This section determines which biaxial strain in the (100) plane brings the volume per atom of CoNiPt2 (Pmmm) to 12.578 Å³ within 0.030 Å³, using EAM in LAMMPS. Calculations are available only at -1.5, 0, +1.5 and +3 %.

The search starts at 0 %, where the result is 12.751 Å³. It is known that stretching a crystal usually gives it more volume. Given a result that is too high, the search continued with −1.5 %, which gave 12.591 Å³. With this result inside the tolerance, the search is complete.